**Tuning the lattice parameter b of TaAsO4 (Cmmm) by pressure**

The aim here is to find the pressure at which the lattice parameter b of TaAsO4 (Cmmm) reaches 6.7819 Å, within 0.0040 Å. The calculations use PET-OMAD-S+D3(BJ) in UPET 0.3.1. Only the settings 0, 1.5, 3 and 4.5 GPa were available for the calculations.

At 4.5 GPa, the first calculation gives 6.7561 Å. The value so far is too low. Since pressure usually shortens the lattice parameters, the next setting should lie on the side that corrects this, so we try 3 GPa, which gives 6.7811 Å. Since the result now agrees with the target within the tolerance, no further runs are needed.